We look for the biaxial strain in the (0001) plane that brings the mean nearest-neighbour distance of Si5SnC6 (P3m1) to 1.904 Å, within 0.001 Å, using PET-OMat-S calculations in UPET. Only the settings -2.4, -1.6, -0.8 and 0 % are available for calculation.

The search opens at 0 % with a result of 1.907 Å. The current value is too high. It is known that stretching a crystal usually moves its atoms apart, so the search shifts to −1.6 % and finds 1.902 Å. Fitting a straight line to the last two runs, we expect the target at about −0.96 %. The run at −0.8 %, the nearest setting, returns 1.905 Å. The value falls inside the tolerance around the target, which ends the search after three runs.

The table below lists every run described above, in the order we carried them out.

```
strain (%)  mean nearest-neighbour distance (Å)
0                                         1.907
−1.6                                      1.902
−0.8                                      1.905
```